Target volume per atom of YSc3AlN5 (Cm): determination of the biaxial strain in the (010) plane

At which biaxial strain in the (010) plane does the volume per atom of YSc3AlN5 (Cm) reach 11.514 Å³, within 0.020 Å³? Calculations with PBEsol in VASP answer this. The choice of setting is restricted to -1, -0.5, 0, +0.5 and +1 %.

The search begins at +0.5 %, giving 11.464 Å³.

The value so far is too low. Since stretching a crystal usually gives it more volume, the next setting is +1 %, which gives 11.541 Å³. No setting meets the tolerance. The target 11.514 Å³ lies between the results for +0.5 % and +1 %, but neither is close enough. The nearest is +1 %, with 11.541 Å³. Linear interpolation reaches the target at about +0.82 %.